We want to find the biaxial strain in the (0001) plane at which Cd2TeS (P3m1) has a band gap of 0.347 eV, to within 0.004 eV. The calculations are done with SCAN in VASP. For this question, only the settings -0.75, 0, +0.75 and +1.5 % are open to us in the runs.

Run 1 is made at +1.5 %. Result: 0.426 eV. Because the opening run was made at an extreme setting and already gave a value that is too high, the search can only move in one direction. We continue with 0 %, which yields 0.363 eV. Since the last step moved toward the target but fell short, we continue in the same direction to −0.75 %, which yields 0.345 eV. With this, the target of 0.347 eV is met within the tolerance, and the search stops. By interpolation between the runs, the setting for exactly 0.347 eV is about −0.667 %.